The question is which of 9 crystals of space group C2/m has a minimum direct gap of 0.62 eV, within 0.08 eV. I calculated the minimum direct gap one candidate at a time with PBEsol in GPAW. I took the crystal structures from an earlier relaxation with r2SCAN and did not relax them again. Here are the candidates with their known mean atomic mass:

| candidate | mean atomic mass (u) |
|---|---|
| Pb10SeS9 | 122.0 |
| Nb2O5 | 38.0 |
| ScInCu2O4 | 43.9 |
| Y2Si2S7 | 41.7 |
| Y2Si2Se7 | 71.5 |
| HfGe3O8 | 43.7 |
| TlAg3Se2 | 114.3 |
| Zn2GeSn2O8 | 43.8 |
| Y2Si2O7 | 31.5 |

For crystals of space group C2/m, earlier results show that those with a higher mean atomic mass mostly have a smaller minimum direct gap, so I used that to guide the choice. I began with ScInCu2O4. Its minimum direct gap comes out at 1.25 eV. Since the value is too high, the next choice is Y2Si2Se7, whose mean atomic mass is higher at 71.5 u. The result is 0.90 eV. With the value too high, the next candidate is TlAg3Se2, with a higher mean atomic mass (114.3 u). It yields 0.37 eV. After three runs, I have to stop here without a match. Going by the results so far and the rule I used to choose candidates, the crystal I'm after should have a mean atomic mass between 71.5 u and 114.3 u, but none of the candidates I haven't tried yet falls in that range. The closest I got was 0.37 eV for TlAg3Se2.